**Band gap across crystals that contain gallium: finding a match to the target**

Out of 10 crystals that contain gallium, which one has a band gap of 0.6 eV within 0.1 eV? Candidates are calculated one at a time with PBEsol in VASP to answer this. The mean atomic mass is already known for every candidate and is listed below.

```
candidate   structure  mean atomic mass (u)
Ba2Ga2HgO6       R-3m                    65
Ga3InSbN3          Cm                    61
GaIn3Cu4O8       C2/m                    50
GaAgTeO           R3m                    80
Ti3GaN4         Pm-3m                    34
AlGaInP3         C222                    51
Ga3Ru2       P6_3/mmc                    82
Ga2In3As5        Imm2                    86
SrZrGa2O6         R32                    41
ScGaN2            R3m                    36
```

The choice of candidates is guided by earlier results for crystals that contain gallium, in which a higher mean atomic mass has mostly gone together with a smaller band gap.

The first candidate is Ga3Ru2, and its band gap comes out at 0.0 eV.

As the result lies below the target, the search continues with Ba2Ga2HgO6, where the mean atomic mass is lower at 65 u, and obtains 0.6 eV.

Since this meets the target value 0.6 eV, the search is finished.